In this exercise, the share of Nb replaced by V is varied until the Young's modulus of NbFeSb (half-Heusler) equals 204 GPa within 3 GPa. The values are calculated with PBEsol using VASP. The admissible settings for a run are 0, 25, 50, 75 and 100 %. No other values can be treated.

Starting at 50 %, we obtain 186 GPa.

This is too low. With a single run the direction is not yet known, so a second run is made at 0 %. It gives 226 GPa.

From a linear estimate based on the last two runs, the target should be reached at about 28 %. The run at 25 %, the nearest possible setting, gives 205 GPa.

The result is within the tolerance, so the target of 204 GPa is met and no further runs are needed.